# Locating a crystal with a chosen maximum zone-centre phonon frequency without LO shift among crystals of space group P-4m2

We look for a crystal among 10 crystals of space group P-4m2 whose maximum zone-centre phonon frequency without LO shift is 178.27 cm⁻¹, to within 8.00 cm⁻¹. Each candidate is calculated separately with rev-vdW-DF2, using CP2K.

Before the search, the mean atomic mass of each candidate is available. The values are these:

```
candidate  mean atomic mass (u)
InCuTe2                  108.39
Zn2TeSe                   84.33
ZnCdSe2                   83.93
SiGe7                     67.06
Cd2SeS                    83.96
Zn2SeS                    60.45
Hg2SeS                   128.05
ZrHfO4                    55.62
CdZnS2                    60.48
AgInTe2                  119.47
```

Among crystals of space group P-4m2, a higher mean atomic mass mostly goes with a lower maximum zone-centre phonon frequency without LO shift, as earlier results show. We use this to choose which candidate to calculate. The first candidate is SiGe7. Its maximum zone-centre phonon frequency without LO shift comes out as 369.10 cm⁻¹. Since we are above the target, we move to a higher mean atomic mass. InCuTe2, at 108.39 u, gives 170.74 cm⁻¹. The search is complete: this is the crystal we were after, found after two runs.